The question addressed is which of 8 crystals of space group Fmmm has a Fermi velocity of 7.176 ×10⁵ m/s, within 0.200 ×10⁵ m/s. The Fermi velocity is calculated one candidate at a time with PBEsol in Quantum ESPRESSO. All calculations were performed on structures previously relaxed with PBE.

The mean atomic mass of each candidate is already known and is listed below.

| candidate | mean atomic mass (u) |
|---|---|
| TaW2 | 182.9 |
| WMo2 | 125.2 |
| MnFe2 | 55.5 |
| W2Mo | 154.5 |
| TaNb2 | 122.3 |
| NbW2 | 153.5 |
| Fe2Pd | 72.7 |
| TiW2 | 138.5 |

Earlier results for crystals of space group Fmmm show that those with a higher mean atomic mass mostly have a higher Fermi velocity. This trend is used to guide the choice of candidates. A first calculation was made for TaW2, giving 7.492 ×10⁵ m/s. The last result lies above the target, which points to a crystal with a lower mean atomic mass. W2Mo, at 154.5 u, produces 7.210 ×10⁵ m/s. With this result, the crystal sought is identified, and the search is stopped.